Which of these 16 crystals that contain cadmium comes to a formation energy of -0.349 eV/atom, within 0.080 eV/atom? Each is calculated in turn with PBE using VASP. Below, the mean atomic mass is listed for each candidate. These values are already known.

| candidate | mean atomic mass (u) |
|---|---|
| Cd3Sn2PbS6 (Pm) | 81.2 |
| ZnCdTeSe (I-4m2) | 96.1 |
| Mg2BeCd2Te5 (R3m) | 92.0 |
| Mn2CdFe4Pb (R-3m) | 81.6 |
| Mg2Zn3CdSe5S (P3m1) | 65.3 |
| BeCd2O3 (Imm2) | 47.0 |
| Zn3Cd2Hg3S8 (P3m1) | 80.0 |
| RbKCd2O3 (R-3m) | 56.8 |
| SrCdF4 (P4/mmm) | 46.0 |
| Cd3TeC (Pmmm) | 95.4 |
| Zn2CdSnO4 (C2/m) | 53.2 |
| Mg3Zn2Cd3S8 (C2/m) | 49.8 |
| Cd4Hg2Se5S (P3m1) | 106.5 |
| MgZn2Cd2Se5 (C2/m) | 77.5 |
| CaZn3Cd2O6 (P3m1) | 46.4 |
| CdPbTe2 (C2/m) | 143.7 |

The choice of candidate follows a pattern seen earlier for crystals that contain cadmium. Where the mean atomic mass is higher, the formation energy is mostly higher as well. First comes Cd4Hg2Se5S, whose formation energy is -0.478 eV/atom. To raise the result, we choose CdPbTe2, whose mean atomic mass of 143.7 u is higher. The calculation gives -0.338 eV/atom. With a value this close to the target of -0.349 eV/atom, this crystal is the answer, found after two runs.